## Finding the biaxial strain in the (001) plane that gives Zn3Cd3Te2C2 (Cmm2) a target density

For Zn3Cd3Te2C2 (Cmm2), we seek the biaxial strain in the (001) plane at which the density equals 6.473 g/cm³ within 0.010 g/cm³, using PBE calculations in GPAW. For reference, the available settings are 0, +1.2, +2.4 and +3.6 %, and no others.

A first run is made at +3.6 %. The result is 6.317 g/cm³. A value that is too low calls for a change of setting, and stretching a crystal usually lowers its density. The next choice is +1.2 %, with a result of 6.474 g/cm³. That is close enough to the target of 6.473 g/cm³, and the search stops here. By interpolation, the value would equal 6.473 g/cm³ at about +1.22 %.